The question is which biaxial strain in the (0001) plane brings the minimum direct gap of WSeS (P3m1) to 0.982 eV, within 0.020 eV. Each run uses PBE+D3(BJ) in VASP. Only the settings 0, +0.8, +1.6 and +2.4 % are available for runs.

Run one: 0 %, with 1.283 eV. The first run used the extreme setting and gave a value that is too high, so only settings on one side remain. The next is +1.6 %, which gives 1.072 eV.

The last two runs, joined by a straight line, point to about +2.28 %. +2.4 % is the closest available and gives 0.979 eV. That is close enough to 0.982 eV, within tolerance, so no further run is made.